Calculations with LDA in CP2K are used to find the biaxial strain in the (10-10) plane at which AlSb (wurtzite) has a volume per atom of 28.1 Å³, within 0.1 Å³. Only the settings -2.25, -1.5, -0.75 and 0 % are supported for runs.

The search starts at -1.5 %, where the result is 27.8 Å³.

The current value is too low. Since stretching a crystal usually gives it more volume, the next run uses -0.75 %, which gives 28.1 Å³.

The result matches the target 28.1 Å³ within the tolerance, so no further runs are needed.